Crystals of space group Pm: screening for a target minimum direct gap

Among 14 crystals of space group Pm, a crystal with a minimum direct gap of 1.499 eV is sought, within a tolerance of 0.070 eV. Each candidate is calculated in turn, with PBE in SIESTA. For each candidate, the volume per atom is available from earlier work and is summarised here.

| candidate | volume per atom (Å³) |
|---|---|
| Ge2SnN4 | 14.168 |
| MgHg3SeS3 | 27.119 |
| LiAgCO3 | 12.235 |
| Al2BAsN4 | 9.872 |
| AlGa2TlP4 | 22.940 |
| Ge2SiN4 | 12.203 |
| CaZn3O4 | 13.554 |
| Hf3Si3N8 | 13.464 |
| Zn3PbTeSe2S | 28.230 |
| AlGa2InP4 | 22.558 |
| HfGe5N8 | 13.680 |
| Ge2SeSO6 | 16.550 |
| MgZnO2 | 12.368 |
| WSnO5 | 13.852 |

For crystals of space group Pm, previous results indicate that the minimum direct gap is mostly smaller when the volume per atom is larger. This is used to order the candidates. For HfGe5N8, the first candidate, the calculation gave 1.283 eV. As the value is too low, the search moved to a smaller volume per atom, choosing LiAgCO3 (12.235 Å³). The calculation gave 2.406 eV. Drawing a straight line through the previous two results pointed to a volume per atom of about 13.402 Å³. Among those left, Hf3Si3N8 (13.464 Å³) was closest. Its result was 2.079 eV. Too high. Following the rule of thumb, CaZn3O4 was chosen next for its larger volume per atom of 13.554 Å³, and it gave 1.452 eV. The result matches the target of 1.499 eV, so this is the crystal that was looked for. The search took four runs.